# How we picked a crystal by its band gap from crystals of space group Pm

Here the task was to find, among 10 crystals of space group Pm, a crystal with a band gap of 1.374 eV (tolerance 0.100 eV). We worked through them one by one with HSE06 calculations in VASP. Before any of this, the crystal structures had been relaxed with PBEsol. This was the mean atomic mass we already knew for each candidate:

```
candidate    mean atomic mass (u)
WSnO5                          55
Na2AsPH8O10                    15
Al3InS4                        41
YScAl2N4                       30
YAlGa2N4                       39
MgCdHg2Te4                    131
AlGaIn2Sb4                    102
Sc3GaIn2N6                     43
Si3Pb3N8                       58
TiWO5                          45
```

The choice was guided by earlier results for crystals of space group Pm, where those with a higher mean atomic mass mostly had a smaller band gap.

The search began with AlGaIn2Sb4, at 0.840 eV. The value was too low. Next came Si3Pb3N8, a crystal with a lower mean atomic mass (58 u), and it gave 1.305 eV. That matched the target of 1.374 eV, and the search ended after two runs.